The task is to find the biaxial strain in the (0001) plane at which the density of NaScO2 (R-3m) reaches 3.34 g/cm³, within 0.01 g/cm³. Calculations with PBEsol in VASP 6.6.1 answer it. Only 0, +1.5, +3 and +4.5 % can be used. Other settings are not available for runs.

The first run is at +3 %. It gives 3.41 g/cm³. The value so far is too high. It is known that stretching a crystal usually lowers its density. The next setting is therefore +4.5 %. It gives 3.34 g/cm³. The target is met. The search ends here, after two runs.